Goal: the biaxial strain in the (0001) plane at which the density of Nb2V3Mo (R-3m) reaches 7.971 g/cm³, within 0.010 g/cm³. Calculations use PBEsol in the unnamed code. Calculations can be done for -3, -2, -1 and 0 % and for no other settings.

At 0 %, the first calculation gives 7.893 g/cm³. Stretching a crystal usually lowers its density. The value so far is too low. So -1 % is tried next. It gives 7.966 g/cm³. The value is within the tolerance. The target was 7.971 g/cm³. Runs made: two runs.